A search of crystals of three elements for a given band gap

Among 12 crystals of three elements, which has a band gap of 3.4 eV, within 0.2 eV? We calculate the band gap for one candidate after another with r2SCAN+D3(BJ) in the unnamed plane-wave code. The formation energy of each candidate is known from earlier calculations and is listed below.

| candidate | formation energy (eV/atom) |
|---|---|
| Y3InO6 (Pc) | −3.358 |
| Mg2SnS3 (P-3m1) | −1.285 |
| MgAs2O6 (C2/m) | −1.624 |
| LiZrTa (P6_3/mmc) | 0.386 |
| Bi4Te3S3 (P2/m) | −0.337 |
| HfZnO3 (R-3) | −2.845 |
| CdSn5O6 (Pmm2) | −1.328 |
| ZnSnN2 (P-6m2) | 0.702 |
| MgZn2N2 (P-3m1) | −0.366 |
| Ta2Al5Pt (P4/mmm) | −0.321 |
| Hf3SnO8 (Immm) | −3.306 |
| Zn3TeS2 (I-4m2) | −0.809 |

For crystals of three elements, earlier results indicate that the band gap is mostly smaller where the formation energy is higher. The choice of candidates follows this trend.

For HfZnO3, the first candidate, the calculation gives 4.7 eV.

The result exceeds the target. We therefore choose CdSn5O6, whose formation energy is higher (−1.328 eV/atom), and obtain 0.0 eV.

The result is below target, so a lower formation energy is called for. MgAs2O6 has −1.624 eV/atom and comes out at 3.3 eV.

The result meets the target of 3.4 eV, so this is the crystal that was looked for.